This part searches for a value of the share of Mn replaced by Cr that brings the lattice parameter a of Mn2Ga (I4/mmm) to 2.75 Å. Results within 0.01 Å count as a match. The method is PBEsol, and the program is VASP. Results can be computed for 0, 25, 50, 75 and 100 %, but not for any other setting.

The first calculation is at 75 %. The result is 2.90 Å.
The first result is too high. It is not yet clear which way to go. To find out, a run at 50 % follows. It gives 2.85 Å.
The last step went the right way but not far enough. The next run is therefore at 25 %, further on. It gives 2.81 Å.
The result is closer to the target, but not close enough. I continued in the same direction to 0 %. There the result is 2.76 Å.
The target of 2.75 Å is met within the tolerance. The search took four runs.